The question here is at which biaxial strain in the (001) plane the mean nearest-neighbour distance of MnCoNi6 (P4/mmm) reaches 2.4833 Å, within 0.0004 Å. Calculations with PET-OMat-S in UPET 0.3.1 are used to answer it. Only the settings -1.6, -0.8, 0, +0.8 and +1.6 % can be used for the calculations.

A first run at +1.6 % gives 2.4845 Å. The value so far is too high. Since stretching a crystal usually moves its atoms apart, the next run moves to 0 %, which gives 2.4801 Å. From the last two runs, a linear estimate places the target near +1.16 %. The run at +0.8 %, the nearest available setting, gives 2.4835 Å. This meets the tolerance, and no further runs are needed.